To find the strain along [001] under uniaxial stress giving Ti2Al5Ag (P2) a transverse strain of 0.6 % (tolerance 0.1 %), a series of r2SCAN calculations was carried out in VASP. Calculations are available only at -2, -1, +1 and +2 %.

The first run, at +1 %, gives -0.3 %.

At this stage the result is too low. It is known that a crystal that is stretched in one direction usually shrinks across it, so the search moved to -2 %, which gave 0.6 %.

As this is within the tolerance around the target, the search ends.